**In-plane stress of Ga2AsN (Cm) as a function of biaxial strain in the (001) plane**

The question is which biaxial strain in the (001) plane brings the in-plane stress of Ga2AsN (Cm) to -2.0 GPa, within 0.2 GPa. It is answered by r2SCAN calculations carried out with VASP. Runs are available at -1, -0.5, +0.5 and +1 % and at no intermediate or further settings.

The first run, at -0.5 %, gives -1.0 GPa.

It is known that more stretching needs more tensile stress. With the current value too high, this points to -1 % as the next setting. The run gave -1.9 GPa.

Since this is close enough to -2.0 GPa, the search is complete.